Searching crystals of four elements for a wanted formation energy

The search runs over 9 crystals of four elements. The target formation energy is -0.448 eV/atom, within 0.090 eV/atom. One candidate at a time gets a PBEsol calculation in VASP.

From earlier calculations, we already know the mean nearest-neighbour distance of each candidate. Here they are.

```
candidate	mean nearest-neighbour distance (Å)
SrCrInO4 (I4mm)	2.02
Co3Pd3Si2Ge (P-6)	2.35
NbSi2GeO8 (Pm)	1.83
HfSn3Se2S6 (C2)	2.55
LaScPbO4 (I4mm)	2.13
Cu2HgSiSe4 (I-42m)	2.38
Li2Ga2CdSn (R3m)	2.71
MnFeCo3Ni3 (Pmm2)	2.44
TaRuPb2O6 (Pmm2)	2.08
```

Among crystals of four elements, earlier results link the two properties. A larger mean nearest-neighbour distance mostly comes with a higher formation energy. That guides the next choice.

The first candidate is MnFeCo3Ni3. Its formation energy comes out at -0.009 eV/atom. The value is above the target. Next comes a crystal with a smaller mean nearest-neighbour distance: Co3Pd3Si2Ge, at 2.35 Å. Its result is -0.484 eV/atom. That result falls inside the tolerance. The search ends here with this crystal, after two runs.